We searched among 11 crystals that contain hydrogen for one with a minimum direct gap of 1.525 eV, within 0.100 eV, calculating the minimum direct gap of one candidate at a time with rSCAN in Quantum ESPRESSO. We took the crystal structures as previously relaxed with r2SCAN. The mean atomic mass of each candidate was already known and was listed in the table below.

\begin{tabular}{lrr}
\hline
candidate & structure & mean atomic mass (u) \\
\hline
RbAuH2S2 & Pm & 58.10 \\
CaH2 & Pnma & 14.03 \\
Cs3NaH4 & Pmmm & 53.22 \\
Rb3SiH7 & P4/mbm & 26.50 \\
NaLi3H4 & Pmmm & 5.98 \\
K3SiH7 & P4/mbm & 13.86 \\
CaH2 & P6\_3/mmc & 14.03 \\
K2PdH4 & I4/mmm & 26.95 \\
KAuH2S2 & Pm & 50.37 \\
LiAuH2S2 & Pm & 45.01 \\
CaH2 & rutile & 14.03 \\
\hline
\end{tabular}

Among crystals that contain hydrogen, earlier results showed that the minimum direct gap was mostly smaller where the mean atomic mass was higher. The search followed this trend. The search started with Cs3NaH4. Its minimum direct gap was 1.992 eV. The last value exceeded the target, so RbAuH2S2, with its higher mean atomic mass of 58.10 u, was calculated next, giving 1.456 eV. With the value inside the tolerance around the target of 1.525 eV, this crystal was the answer, found after two runs.